# Selecting among crystals of space group I4/mmm by their densities

Among 8 crystals of space group I4/mmm, I look for a density of 4.1 g/cm³ within 0.2 g/cm³. Each candidate is calculated in turn with PBEsol in GPAW. The mean atomic mass is already known for every candidate and is listed below.

```
candidate  mean atomic mass (u)
CaC2                      21.37
Al2Cu                     39.17
Sn                       118.71
SrC2                      37.21
Cu                        63.55
Sb                       121.76
In                       114.82
Ga                        69.72
```

I guide the selection by a trend seen in earlier results for crystals of space group I4/mmm: a higher mean atomic mass mostly comes with a higher density.

For the first candidate, Cu, the calculation gives 9.2 g/cm³.

The value lies above the target, so I select CaC2, with a lower mean atomic mass of 21.37 u. I find 2.3 g/cm³.

Following a straight line through the last two results, the target should lie near a mean atomic mass of 32.37 u. The closest remaining candidate, SrC2 at 37.21 u, gives 3.3 g/cm³.

Drawing a straight line through the two most recent results, I place the target at a mean atomic mass of about 49.88 u. Among those left, Al2Cu (39.17 u) lies nearest and gives 4.1 g/cm³.

I therefore take this crystal as the one I was looking for, since its result meets the target within the tolerance. In total I made four runs.